Problem: find the uniaxial strain along x for which the energy above the undeformed crystal of SiO2 (rutile) is 6.8 meV/atom, within 0.5 meV/atom. Method: calculations with LDA, carried out in the unnamed plane-wave code. The available settings are -3, -2.4, -1.8, -1.2 and -0.6 %, and no other values can be run.

At -1.8 %, the first calculation gives 3.6 meV/atom.
It is known that the energy rises as the crystal is deformed further. Since the value so far is too low, this points the search toward -2.4 %, and that setting gives 6.5 meV/atom.
Since this value lies within the tolerance, no further run is needed.